**Finding the biaxial strain in its plane that gives Sn2SeS3 (single layer) a chosen minimum direct gap**

At which biaxial strain in its plane does the minimum direct gap of Sn2SeS3 (single layer) reach 1.253 eV, within 0.007 eV? We answer this with PBEsol calculations in VASP 6.6.1. The setting must come from the list 0, +1, +2 and +3 %, as these are the only values at which a run is possible.

We start the search at 0 %, which gives 1.112 eV.
The search begins at one end of the available settings. The result lies below the target, which points the search inward. The run with +2 % follows and gives 1.208 eV.
A straight line through the last two runs reaches the target at about +2.9 %. The nearest available setting is +3 %, and it gives 1.250 eV.
The result is close enough to the target of 1.253 eV, so no further run is needed.